Search for the pressure that brings the band gap of GaInP2 (Cm) to 1.151 eV, within 0.007 eV, using PBEsol calculations in ABINIT. Only 0, 0.5, 1, 1.5 and 2 GPa can be run, and nothing else is available.

Starting at 0 GPa gives 1.008 eV. A value below the target at the end of the range leaves only one direction open. The run with 1 GPa comes next and gives 1.085 eV. A straight line through the last two runs reaches the target at about 1.86 GPa. Nearest available setting is 2 GPa, which gives 1.156 eV. Inside the tolerance, so search finished. Total: three runs.